The aim of this search is the pressure that brings the lattice parameter a of Ba2Sc4ZrHfO12 (Pm) to 5.413 Å within 0.008 Å. All runs use optB88-vdW in SIESTA 5.4.2. I have set up calculations at 0, 4, 8 and 16 GPa only. Settings between these values are not possible.

At 0 GPa I get 5.455 Å. The value so far was too high. Since pressure usually shortens the lattice parameters, I moved to 8 GPa, on the side this points to, and obtained 5.373 Å. On a linear estimate through the last two runs, the target lies at about 4.1 GPa. I used 4 GPa, the nearest available, and obtained 5.413 Å. This meets the target: at 4 GPa the result is 5.413 Å, after three runs in total.